We look for the biaxial strain in the (0001) plane that brings the minimum direct gap of GaAlP2 (R3m) to 0.80 eV, within 0.05 eV, using PBEsol calculations in VASP 6.6.1. We can compute the crystal only at 0, +1.5, +3 and +4.5 %.

The first run, at 0 %, gives 1.80 eV. No setting lies past the first one, and that first run gives a value that is too high. The search therefore turns to the remaining side and tries +3 %, which produces 1.10 eV.

A linear estimate places the target around +4.3 %. We take the nearest setting, +4.5 %, and obtain 0.80 eV. With 0.80 eV at +4.5 %, the search reaches its goal of 0.80 eV after three runs.